Lu2Si2O7 (C2/m): finding the right pressure for a target volume per atom

So for Lu2Si2O7 (C2/m), we're looking for the pressure where the volume per atom comes out at 12.044 Å³, within 0.060 Å³. The runs are HSE06, done in the unnamed code. Runs are possible at 0, 4, 8, 12 and 16 GPa. That's the full list.

We start at 0 GPa. That gives 12.619 Å³. The last value was too high. We know pressure lowers the volume per atom. That tells us the side to search. 4 GPa is next, and it gives 12.309 Å³.

Draw a straight line through the last two runs. It hits the target at about 7.4 GPa. The nearest setting we can use is 8 GPa. There we get 12.021 Å³. This one is within the tolerance. So we are finished. It took three runs.

Let's put all the runs in one table, first to last.

```json
[
  {"pressure (GPa)": 0, "volume per atom (Å³)": 12.619},
  {"pressure (GPa)": 4, "volume per atom (Å³)": 12.309},
  {"pressure (GPa)": 8, "volume per atom (Å³)": 12.021}
]
```